Choice of the biaxial strain in the (001) plane for a wanted volume per atom in SrCaHf2O6 (I-42m)

The volume per atom of SrCaHf2O6 (I-42m) is to be brought to 12.73 Å³, within 0.03 Å³. The required biaxial strain in the (001) plane is found by runs with r2SCAN, done in VASP. Runs are possible only at -3.6, -2.4, -1.2 and 0 %.

First, 0 % is tried. It gives 13.19 Å³. −1.2 % is chosen next. The reason is that the current value is too high and stretching a crystal usually gives it more volume. The run at −1.2 % gives 12.96 Å³.

By a linear estimate, about −2.4 % is needed. This is rounded to −2.4 %. There, 12.73 Å³ is obtained. This lies within the tolerance of the target. The search is finished after three runs.